Among 11 crystals of two elements, one with a Debye temperature of 408.24 K is sought. The tolerance is 20.00 K. Candidates are calculated one after the other with SevenNet-0 in SevenNet 0.13.0. The table below shows the mean nearest-neighbour distance for each candidate. These values come from earlier calculations.

```
candidate   structure  mean nearest-neighbour distance (Å)
LaZn        CsCl type                                3.256
Mg3Sb2          P-3m1                                2.910
GaAs        NiAs type                                2.707
SiO2           P3_121                                1.626
Ni4Pd            C2/m                                2.466
Hf3Au4            R-3                                2.789
Co5Cu           P-6m2                                2.461
TiO2             Pa-3                                1.993
TiZn3      Cu3Au type                                2.777
Mo5B6            Cmmm                                2.050
ZrRu        CsCl type                                2.843
```

Earlier results for crystals of two elements show a trend. Those with a larger mean nearest-neighbour distance mostly have a lower Debye temperature. This guides the choice. The rule applies only to crystals of two elements. The opening candidate is LaZn, with a result of 163.75 K. The result is too low. Next comes GaAs, with a smaller mean nearest-neighbour distance of 2.707 Å. Its value is 118.24 K. For GaAs, the value went the wrong way. The rule of thumb failed here. The mean nearest-neighbour distance alone does not decide. The search continues. Since we are below the target, we choose a crystal with a smaller mean nearest-neighbour distance. TiO2, at 1.993 Å, gives 728.45 K. The last two results suggest, on a straight line, a mean nearest-neighbour distance of about 2.368 Å. The nearest candidate still open is Co5Cu (2.461 Å). Its result is 358.85 K. That is too low. The next candidate has a smaller mean nearest-neighbour distance. It is Mo5B6, with a mean nearest-neighbour distance of 2.050 Å. It gives 397.44 K. It matches the target of 408.24 K. The search stops after five runs.